At which share of Se replaced by S does the volume per atom of BeSe (zinc blende) come to 15.89 Å³, within 0.10 Å³? Runs with PBE in VASP 6.6.1 were made to find out. Runs were possible only at the following settings: 0, 25, 50, 75 and 100 %.

A first run at 75 % gave 15.19 Å³.

The result fell short of the target, but a single run gave no direction. A second run at 50 % gave 15.90 Å³.

With this the target was reached within the tolerance. The search took two runs in total.